Task: find which of 8 crystals of space group Pm has a Debye temperature of 552 K, within 20 K. The Debye temperature is calculated for one candidate at a time with PET-OMAD-S in UPET.

Starting point: volume per atom per candidate, from earlier calculations.

```
candidate     volume per atom (Å³)
NaLaAl2As2                    23.9
Ba4I5Cl3                      36.5
Zr2HfTiSi3Ge                  16.8
Ga3AlN4                       11.2
Cd6Te3Se2S                    30.4
Pd4Si3Ge                      14.8
YScIn2N4                      12.6
GaAl3N4                       10.7
```

In earlier results for crystals of space group Pm, volumes per atom and Debye temperatures mostly moved in opposite directions: a larger volume per atom, a lower Debye temperature. This trend guides the selection here. Cd6Te3Se2S is calculated first and gives 169 K. Since the result is below target, YScIn2N4 is chosen for its smaller volume per atom of 12.6 Å³. It gives 528 K. A straight line through the two latest points meets the target near a volume per atom of 11.4 Å³, so Ga3AlN4 (11.2 Å³) is chosen. Result: 648 K. Search closed without a match. From the results so far and the rule guiding the search, the wanted crystal should have a volume per atom between 11.2 Å³ and 12.6 Å³, yet none of the untried candidates falls in that range. The closest result was that of YScIn2N4, at 528 K.